Search of crystals that contain indium for a set value of minimum optical phonon frequency

Calculations with PBE in the unnamed code are used to find, among 12 crystals that contain indium, one whose minimum optical phonon frequency is 62.9 cm⁻¹ within 2.0 cm⁻¹. Candidates are taken one at a time.

For each candidate, the bulk modulus is already known from previous calculations and is tabulated below.

```
candidate    structure  bulk modulus (GPa)
GdLuIn2        Heusler                  54
CuInS2          Pmn2_1                  60
AlIn2N3           P3m1                 140
ScAl2InN4         P3m1                 155
La4InGe4Sn        P4/m                  59
GaIn2Sb2As          Cm                  43
Al3GaIn2P6        P3m1                  72
ScIn3C3       P6_3/mmc                 112
GaIn2Sb2P         P3m1                  45
GaInHgTe4          I-4                  22
InPt3       Cu3Au type                 197
Sc4InN5           C2/m                 190
```

In earlier results for crystals that contain indium, a higher minimum optical phonon frequency was mostly found where the bulk modulus was higher. This relation, limited to crystals that contain indium, is used to select candidates. The search starts with InPt3, which gives 94.1 cm⁻¹. Too high, so the search moves to a lower bulk modulus. AlIn2N3, at 140 GPa, yields 49.0 cm⁻¹. Joining the last two results by a straight line gives a bulk modulus of about 158 GPa for the target. ScAl2InN4, with 155 GPa, is the closest of those remaining and gives 84.9 cm⁻¹. The search was closed after three runs without a match. On the results so far and the rule guiding the search, the crystal sought should have a bulk modulus between 140 GPa and 155 GPa, yet none of the untried candidates falls within that interval. The closest value found was that of AlIn2N3, at 49.0 cm⁻¹.